Choice of the strain along [001] under uniaxial stress for a given density of TaVWN3 (Amm2)

At which strain along [001] under uniaxial stress does the density of TaVWN3 (Amm2) reach 13.161 g/cm³, within 0.020 g/cm³? We answer this with PBEsol calculations in CP2K. Runs are possible only at -2.4, -1.2, 0, +1.2 and +2.4 %.

The first run, at +2.4 %, gives 12.869 g/cm³. The value so far is too low. Since stretching a crystal usually lowers its density, the next setting is +1.2 %. It gives 12.965 g/cm³. From a straight line through the last two points, the target lies at about -1.2 %. The run at -1.2 % gives 13.151 g/cm³. The result meets the target of 13.161 g/cm³ within the tolerance. The search ends after three runs.